Among 11 crystals with the rock-salt structure, we look for one whose longitudinal speed of sound comes to 2.81 km/s, allowing 0.20 km/s either way. We calculate the longitudinal speed of sound with SevenNet-l3i5 in SevenNet, one crystal at a time.

The table below lists the volume per atom of each candidate, known from earlier calculations.

| candidate | volume per atom (Å³) |
|---|---|
| GdBi | 32.9 |
| TaC | 11.2 |
| HfC | 12.6 |
| ZrN | 12.3 |
| VC | 9.0 |
| ZrSi | 19.9 |
| InSe | 26.1 |
| PtSe | 18.7 |
| GdP | 23.5 |
| CdSe | 23.8 |
| PbTe | 35.4 |

Earlier calculations on crystals with the rock-salt structure show a trend that guides our choice: crystals of this kind with a larger volume per atom mostly have a lower longitudinal speed of sound.

1. We begin the search with PtSe. The result is 3.85 km/s.
2. The result is above the target. Moving to a larger volume per atom leads to GdP, whose volume per atom is 23.5 Å³. The calculation gives 4.67 km/s.
3. The result for GdP moved away from the target, against the rule of thumb. So the volume per atom is not all that matters here. We continue the search. Since the value exceeds the target, the next candidate should have a larger volume per atom. The calculation for GdBi, whose volume per atom is 32.9 Å³, gives 2.82 km/s.

Because this result is within the tolerance, this crystal is the one we were looking for.